**Search for a target band gap among crystals that contain titanium**

Among 9 crystals that contain titanium, a crystal with a band gap of 0.44 eV, within 0.04 eV, was sought by calculating the band gap of one candidate after another with HSEsol in the unnamed code. The crystal structures used in these calculations had previously been relaxed with PBE+D3(BJ). Each candidate's mean atomic mass, which is known in advance, appears in the following table.

| candidate | mean atomic mass (u) |
|---|---|
| HfTiS4 (P-3m1) | 59.1 |
| TiAsCl (P3m1) | 52.7 |
| HfTiTe4 (P-3m1) | 122.8 |
| TiSn2Se2S4 (P3m1) | 63.5 |
| TiSeS (P-3m1) | 53.0 |
| HfTiO4 (P-3m1) | 48.4 |
| ZrTiS4 (P-3m1) | 44.6 |
| Ti2Se3S (P3m1) | 60.8 |
| Ti2W2SeS7 (Pm) | 63.9 |

In earlier results for crystals that contain titanium, the band gap mostly falls as the mean atomic mass rises, and this relation guided which candidate came next.

Starting with Ti2Se3S, the calculation gives a band gap of 0.00 eV.

The result lies below the target, and the search moves to a lower mean atomic mass. For TiAsCl (52.7 u) the calculation yields 1.12 eV.

A linear estimate from the two latest results places the target near a mean atomic mass of 57.6 u. The nearest remaining crystal is HfTiS4 (59.1 u), which yields 0.81 eV.

The search ended without a match. Taken together, the results and the rule that guided the search place the sought crystal at a mean atomic mass between 59.1 u and 60.8 u, yet none of the remaining candidates falls within that interval. The closest value obtained was that of HfTiS4, at 0.81 eV.